Candidates from a set of 9 crystals that contain tungsten are calculated one at a time with PBE in FLEUR, until one shows a density of states near the Fermi level of 0.54 states/eV per atom within 0.02 states/eV per atom. A relaxation with PBEsol provides the crystal structures used here. The table collects the mean atomic mass of the candidates, which we know before starting.

| candidate | structure | mean atomic mass (u) |
|---|---|---|
| CuW | R-3m | 124 |
| Ta3W | P4/mmm | 182 |
| Mn3Pt2W3 | P-6m2 | 138 |
| TaWC2 | P-6m2 | 97 |
| MnW | Cmmm | 119 |
| CoRuWMo | Pmmm | 110 |
| AlWN2 | P-3m1 | 60 |
| FeNiW4B4 | C2/m | 89 |
| Re7W | Pmmm | 186 |

For crystals that contain tungsten, earlier results link a higher mean atomic mass to a higher density of states near the Fermi level in most cases, which directs the search.

For TaWC2, the first candidate, we obtain a density of states near the Fermi level of 0.41 states/eV per atom.

The value falls short of the target, and we choose MnW, whose mean atomic mass is higher at 119 u. It gives 0.85 states/eV per atom.

The straight line through the last two results meets the target at a mean atomic mass of about 104 u, so CoRuWMo, with 110 u, comes next. It gives 0.82 states/eV per atom.

Search terminated without result. From the results so far and the search rule, the sought crystal should have a mean atomic mass between 97 u and 110 u. None of the untried candidates falls in this interval. Closest value obtained: 0.41 states/eV per atom, for TaWC2.